# Solution: the pressure needed for a given lattice parameter c of TiSi2 (Fddd)

The task is to find the pressure at which TiSi2 (Fddd) has a lattice parameter c of 8.4566 Å, to within 0.0080 Å. The lattice parameter c is calculated with PBEsol in VASP 6.6.1. The available settings are 0, 4, 8 and 12 GPa, and no other values can be run.

At 0 GPa, the first calculation gives 8.5071 Å.

The value so far is too high. Since pressure usually shortens the lattice parameters, the next setting to try is 8 GPa, which gives 8.4009 Å.

From a straight line through the two latest points, the target should be near 3.8 GPa. At 4 GPa, the nearest possible setting, we get 8.4512 Å.

Since this value lies within the tolerance, no further run is needed.